# Searching crystals of space group P2/m for a desired minimum direct gap

Using PBEsol in VASP 6.6.1, we went through 15 crystals of space group P2/m one candidate at a time, looking for one with a minimum direct gap of 0.45 eV, within 0.09 eV. We start from the mean nearest-neighbour distance values of the candidates, which earlier calculations have already provided.

| candidate | mean nearest-neighbour distance (Å) |
|---|---|
| Pb8Se5S3 | 2.991 |
| Y2Sc2AlInN6 | 2.258 |
| Si5Ge | 2.359 |
| KSc2AgS4 | 2.632 |
| ScGaN2 | 2.113 |
| BaCaMg4Bi4 | 3.011 |
| Mg4GaCuO6 | 2.002 |
| Cd4SiSnO8 | 2.038 |
| Y6ScGaN8 | 2.337 |
| Mg4GeSnO8 | 1.983 |
| Zr3SiO8 | 1.956 |
| RbYMg4As4 | 2.714 |
| AlGaCu2O4 | 1.873 |
| CaYScTe2Se2 | 2.790 |
| ScInN2 | 2.258 |

Earlier work on crystals of space group P2/m shows that their mean nearest-neighbour distance and minimum direct gap mostly move in opposite directions: a larger mean nearest-neighbour distance tends to mean a smaller minimum direct gap. This informs our choice.

We begin with Mg4GaCuO6, whose minimum direct gap comes out at 0.85 eV.

The value lies above the target, so we move to Y2Sc2AlInN6, whose larger mean nearest-neighbour distance of 2.258 Å should help. It gives 0.85 eV.

Since the value is too high, the next candidate should have a larger mean nearest-neighbour distance. We chose Si5Ge, with 2.359 Å, and found 0.57 eV.

To bring the result down, we pick a crystal with a larger mean nearest-neighbour distance, namely RbYMg4As4 (2.714 Å), and obtain 0.82 eV.

The result for RbYMg4As4 moved away from the target, against the rule of thumb, so the mean nearest-neighbour distance is not all that matters here. We continue the search. Being above the target, this calls for a candidate with a larger mean nearest-neighbour distance. CaYScTe2Se2, at 2.790 Å, gives 0.50 eV.

This is within the tolerance of the target value, so this crystal is the one we were looking for, found after five runs.